Here we search among 12 crystals that contain germanium for a crystal with a formation energy of -2.918 eV/atom, give or take 0.100 eV/atom. Each candidate is calculated separately with PBE in Quantum ESPRESSO 7.5. We can draw on earlier calculations here, since they give the volume per atom of every candidate. The table that follows summarizes them.

```json
[
  {"candidate": "CdRh2Ge3", "structure": "Fmm2", "volume per atom (Å³)": 17.021},
  {"candidate": "Si3Ge2Sn5", "structure": "R3m", "volume per atom (Å³)": 28.802},
  {"candidate": "GeSb2Se4", "structure": "I-4m2", "volume per atom (Å³)": 26.708},
  {"candidate": "SiGeO4", "structure": "P-3m1", "volume per atom (Å³)": 19.237},
  {"candidate": "Ge7C", "structure": "P-43m", "volume per atom (Å³)": 20.548},
  {"candidate": "Si3GeO8", "structure": "C2", "volume per atom (Å³)": 15.281},
  {"candidate": "Cu2GeO4", "structure": "I-42m", "volume per atom (Å³)": 12.218},
  {"candidate": "V2SiGe", "structure": "Pmmm", "volume per atom (Å³)": 13.747},
  {"candidate": "ZrHfTiGeO8", "structure": "I-4", "volume per atom (Å³)": 10.754},
  {"candidate": "Nb3Ge", "structure": "Cu3Au type", "volume per atom (Å³)": 17.226},
  {"candidate": "Si3GeO8", "structure": "P3", "volume per atom (Å³)": 16.607},
  {"candidate": "TaGe2B", "structure": "R3m", "volume per atom (Å³)": 16.281}
]
```

We can let earlier results guide the search. Among crystals that contain germanium, those with a larger volume per atom have mostly also shown a higher formation energy.

1. A first calculation for Nb3Ge gives -0.197 eV/atom.
2. To bring the value down toward the target, we pick a crystal with a smaller volume per atom, namely Cu2GeO4 with 12.218 Å³. It yields -0.890 eV/atom.
3. Since the result is too high, the next candidate should have a smaller volume per atom. ZrHfTiGeO8, at 10.754 Å³, gives -2.908 eV/atom.

So this is the crystal we were looking for, with a result close enough to -2.918 eV/atom. The search took three runs.